**Finding the thickness of a film with (10-10) faces that gives PtTeSe (P-3m1) a chosen work function**

The work function of PtTeSe (P-3m1) is to be brought to 5.171 eV, within 0.010 eV, by choosing the thickness of a film with (10-10) faces. r2SCAN calculations in the unnamed code are used. The crystal structures had been relaxed with PBEsol before these calculations. Calculations are available only at 6.8, 10.2, 13.6 and 17 Å.

The first run is made at 6.8 Å. The result is 5.064 eV. A result that is too low at an extreme setting leaves settings on one side only. The search therefore continued with 10.2 Å. This run gave 5.101 eV. The last run came closer without reaching the target. The search continues to 13.6 Å. This yields 5.173 eV. This is within the tolerance, and the search ended.